Which of the crystals of space group C2/m that contain carbon has the desired density of states near the Fermi level?

To find a density of states near the Fermi level of 0.451 states/eV per atom, within 0.006 states/eV per atom, among 9 crystals of space group C2/m that contain carbon, I ran PBE calculations in VASP for one candidate after another. The mean nearest-neighbour distance of each candidate is known from earlier calculations and is listed below.

| candidate | mean nearest-neighbour distance (Å) |
|---|---|
| ZrHf2CrC4 | 2.23 |
| ZrHf2WC4 | 2.25 |
| Zr2Hf3C5 | 2.33 |
| ZrVC2 | 2.18 |
| Hf2CN | 2.26 |
| Nb4SiCN2 | 2.20 |
| ZrHf2MoC4 | 2.26 |
| Zr2TaMoC4 | 2.25 |
| TiTa3C4 | 2.21 |

Among crystals of space group C2/m that contain carbon, a larger mean nearest-neighbour distance has generally gone together with a lower density of states near the Fermi level in earlier results. The selection here is guided accordingly.

1. The first candidate is Zr2TaMoC4, with a calculated density of states near the Fermi level of 0.356 states/eV per atom.
2. The value is too low. Moving to a smaller mean nearest-neighbour distance, the next candidate was Nb4SiCN2, with 2.20 Å, and it gave 0.382 states/eV per atom.
3. Too low, so ZrVC2 was next, as its mean nearest-neighbour distance of 2.18 Å is smaller. The result was 0.455 states/eV per atom.

This is the crystal in question, and the search ends after three runs.